My aim was to find a crystal among 12 crystals of space group P4/nmm with a band gap of 1.17 eV, allowing a deviation of 0.06 eV. Each candidate was calculated separately with LDA in ABINIT 10.8.3. Before calculating anything, I listed the known mean atomic mass of every candidate.

| candidate | mean atomic mass (u) |
|---|---|
| HfAg | 143.18 |
| HfCd | 145.45 |
| BaIF | 94.41 |
| LiZnN | 28.78 |
| KCdSb | 91.09 |
| LiBeAs | 30.29 |
| LiBeSb | 45.90 |
| HfAu | 187.73 |
| PbIF | 117.70 |
| KCdAs | 75.48 |
| KCdBi | 120.16 |
| LiBeP | 15.64 |

I chose the next candidate based on earlier results for crystals of space group P4/nmm, where a higher mean atomic mass usually comes with a smaller band gap.

I began the search with KCdAs and obtained 0.16 eV. The value was too low. I therefore picked LiZnN, with a lower mean atomic mass of 28.78 u, and got 1.13 eV. This crystal matches the target of 1.17 eV within the tolerance, which ended my search.